### Screening crystals that contain oxygen for a chosen Debye temperature

Among 12 crystals that contain oxygen, we are looking for one with a Debye temperature of 598.7 K, within 10.0 K. We compute the Debye temperature for one crystal after another, using SevenNet-l3i5 in SevenNet.

Earlier calculations give us the volume per atom of every candidate, as listed here:

| candidate | volume per atom (Å³) |
|---|---|
| Sr2ZrHfO6 (P4mm) | 14.55 |
| SiGePb2O8 (I-4) | 11.57 |
| AlGa3O6 (R3) | 9.72 |
| Ba2ScHfO6 (Fm-3m) | 14.93 |
| Nb2CO (R-3m) | 11.58 |
| LuAl3O6 (R3) | 9.74 |
| Na2TaSbO6 (R-3) | 12.05 |
| LaYMn2O6 (P-3m1) | 13.79 |
| Mg4TiSiO8 (P3m1) | 11.21 |
| ZrHfGe2O8 (Cm) | 13.07 |
| ZnSiO3 (R3c) | 8.73 |
| Ca2AuO3 (C2/m) | 14.40 |

Among crystals that contain oxygen, earlier results show that a larger volume per atom mostly comes with a lower Debye temperature. This guides which candidate we try next. Starting with ZnSiO3, the Debye temperature is 771.8 K. The result exceeds the target, so a larger volume per atom is needed. Mg4TiSiO8 has 11.21 Å³ and gives 580.9 K. With the value below the target, LuAl3O6 is tried next for its smaller volume per atom of 9.74 Å³. The result is 637.7 K. After three runs, the picture is this. Based on our results and the rule behind the search, the wanted crystal should have a volume per atom between 9.74 Å³ and 11.21 Å³. When we check the untried candidates, not one of them has a volume per atom in that interval. So we close the search without finding it. For reference, the closest value we saw was Mg4TiSiO8's, 580.9 K.